Here is our question. Which of 14 crystals of space group P3m1 has a minimum direct gap of 2.7 eV, within 0.1 eV? We calculate the minimum direct gap for one candidate at a time, using HSE06 in VASP. All structures had been relaxed in advance. That relaxation used PBE, a different method. Here are the candidates with their mean atomic mass. These values are known in advance.

| candidate | mean atomic mass (u) |
|---|---|
| ScCuS2 | 43.16 |
| MgSnP2 | 51.24 |
| GaIn2Sb2As | 102.97 |
| Ga3AsP2 | 57.67 |
| ZnCd3Sn2Se5S | 88.91 |
| AlInSbP | 73.63 |
| ZrHfSnO6 | 53.82 |
| HgCdTe2 | 142.05 |
| Al2GaAs3 | 58.08 |
| ScGa2N3 | 37.74 |
| LaAgSeO | 85.44 |
| Al6AsP5 | 32.64 |
| YbMg2BiSb | 110.48 |
| Si3Sn2C5 | 38.17 |

We can use earlier results for crystals of space group P3m1. In these, a higher mean atomic mass usually comes with a smaller minimum direct gap. So the mean atomic mass helps us choose.

The search starts at HgCdTe2. There the minimum direct gap is 0.4 eV.

The value lies below the target. The next candidate should have a lower mean atomic mass. LaAgSeO has 85.44 u, and it gives 0.9 eV.

The target is higher than this. We move to a crystal with a lower mean atomic mass. That is Si3Sn2C5, at 38.17 u. The result is 2.9 eV.

A straight line through the last two results puts the target at a mean atomic mass of about 42.90 u. Of the remaining candidates, ScCuS2 comes nearest (43.16 u), and it gives 2.7 eV.

ScCuS2 meets the target. Its value is 2.7 eV. The search took four runs.